### On the pressure required for a given shear modulus in BAs (zinc blende)

The aim is to find the pressure at which BAs (zinc blende) has a shear modulus of 140.08 GPa, to within 0.60 GPa. Calculations were carried out with PBEsol in Quantum ESPRESSO 7.5. Calculations are available only at 0, 3, 6, 9 and 12 GPa.

The search begins at 0 GPa, where the result is 127.96 GPa. With the first run at the outermost setting and its value too low, only settings on the opposite side are left to consider. The next run, at 3 GPa, gives 131.80 GPa. A linear estimate from the last two results places the target near 9.5 GPa, so the next run is made at 9 GPa, yielding 138.47 GPa. Continuing beyond the last setting to 12 GPa gives 141.37 GPa, as the previous step had not gone far enough. The results for 9 GPa and 12 GPa, which are neighbours among the available settings, lie on opposite sides of 140.08 GPa, and neither is within the tolerance. The closest result is that of 12 GPa, namely 141.37 GPa. Drawing a straight line between the two results, the target is met at about 10.7 GPa.